Sr2ZrHfO6 (I4/m): finding the biaxial strain in the (001) plane that gives the wanted mean nearest-neighbour distance

Here we look for a biaxial strain in the (001) plane that brings the mean nearest-neighbour distance of Sr2ZrHfO6 (I4/m) to 2.178 Å. The tolerance is 0.001 Å. The runs use r2SCAN in the unnamed code. Pick from -0.8, 0, +0.8 and +1.6 %. Those are the only settings we can run.

At +1.6 %, the first run gives 2.194 Å.

With the value too high, we look to what we know: stretching a crystal usually moves its atoms apart. This points to +0.8 %, which gives 2.189 Å.

A straight line through the last two runs reaches the target at about -0.96 %. The nearest available setting is -0.8 %. It gives 2.178 Å.

This is close enough to the target of 2.178 Å, and we stop after three runs.